A search was made for the pressure that brought the density of AlP (wurtzite) to 2.40 g/cm³, within 0.01 g/cm³, using calculations with PBEsol in VASP. Runs were possible only at the following settings: 0, 1, 2, 3 and 4 GPa.

The first run, at 0 GPa, gave 2.35 g/cm³. The current value was too low, and because pressure raises the density, the search turned to the side this implied. At 2 GPa the result was 2.40 g/cm³. This met the target of 2.40 g/cm³ within the tolerance, and no further runs were made.